Runs with PBE in GPAW were used to locate the strain along [0001] under uniaxial stress at which the effective hole mass of Si3N4 (P31c) equals 1.411 mₑ to within 0.010 mₑ. The set of possible settings is fixed: -2.4, -1.2, 0, +1.2 and +2.4 %.

A first calculation at +2.4 % returns 1.513 mₑ. The opening run was at the limit of the settings and gave too high a value. All other settings are therefore on the same side, and 0 % came next. It returned 1.417 mₑ. That is within the tolerance, so the search stops here.